## A search among crystals of four elements for a wanted shear modulus

There are 16 crystals of four elements to choose from. The aim is a shear modulus of 34.9 GPa, within 0.6 GPa. Candidates are calculated one after the other with Stillinger-Weber in LAMMPS 22 Jul 2025. Each candidate's mean nearest-neighbour distance is available from earlier calculations. These values appear in the table that follows.

| candidate | mean nearest-neighbour distance (Å) |
|---|---|
| Cd4Te2SeS (P-42m) | 2.633 |
| Cd6TeSe3S2 (Cm) | 2.584 |
| Zn10Te3SeS6 (P1) | 2.414 |
| ZnCdHg2Te4 (P-42m) | 2.715 |
| Zn4TeSeS2 (I-42m) | 2.425 |
| Zn8Te5Se2S (Pm) | 2.504 |
| Zn6TeSe3S2 (Cm) | 2.418 |
| Cd2HgTe2Se (Imm2) | 2.723 |
| Zn2Hg2SeS3 (Pmm2) | 2.423 |
| Cd3HgTe3S (R3m) | 2.656 |
| Zn5Cd5Se8S2 (Cm) | 2.474 |
| CdHg3TeS3 (P3m1) | 2.561 |
| Cd8Te6SeS (Cm) | 2.688 |
| ZnCd3HgTe5 (P1) | 2.740 |
| Cd2HgSe2S (P3m1) | 2.575 |
| Zn3CdTeSe3 (R3m) | 2.517 |

Earlier results suggest a rule that holds for crystals of four elements. Where the mean nearest-neighbour distance is larger, the shear modulus is mostly lower. We follow this rule in choosing candidates.

We begin with CdHg3TeS3. The result is 22.2 GPa.

The value is too low. A smaller mean nearest-neighbour distance is called for, so Zn10Te3SeS6 comes next (2.414 Å). The result is 34.5 GPa.

With this result the target is met. The search ends here.